**Locating a target value of transverse speed of sound among crystals that contain lutetium**

Which of 8 crystals that contain lutetium has a transverse speed of sound of 3.076 km/s within 0.070 km/s? To answer this, candidates were calculated one after another using MACE-MPA-0 as implemented in MACE. For all candidates, the mean atomic mass is available beforehand, as listed below.

| candidate | mean atomic mass (u) |
|---|---|
| LuYO3 (R3c) | 62 |
| LuYBiSb (R3m) | 149 |
| LaLuSe3 (Pnma) | 110 |
| La2LuYO6 (Pm) | 64 |
| LuAl2GaO6 (R3) | 39 |
| Lu5YAl2N2 (I4/mmm) | 105 |
| Lu2Si2O7 (Fd-3m) | 47 |
| LuTaO4 (Cmmm) | 70 |

For crystals that contain lutetium, earlier calculations indicate that the transverse speed of sound is mostly lower where the mean atomic mass is higher. This relation informed the order in which candidates were examined. The first calculation, for LaLuSe3, yields a transverse speed of sound of 1.946 km/s. Being below the target, this result points to a lower mean atomic mass. LuYO3, with 62 u, was therefore calculated next and gives 3.101 km/s. The search thus ends with this crystal, whose value agrees with the target of 3.076 km/s within the tolerance.